The question here is which strain along [11-20] under uniaxial stress gives Ga7InSe7S (P3m1) a band gap of 2.205 eV, to within 0.010 eV. Calculations with PBE0@PBE, run in GPAW, are used to answer it. The geometries come from a prior relaxation with PBE+D3(BJ), a method other than the one used for the properties. The possible settings for a run are limited to -1, 0, +1 and +2 %, so the answer has to be found among these values.

At 0 %, the starting point, the calculation gives 2.110 eV. This is too low. One run does not show which way to move, so a second run is made at -1 %. It gives 2.201 eV. This value satisfies the tolerance, so the protocol stops at this point.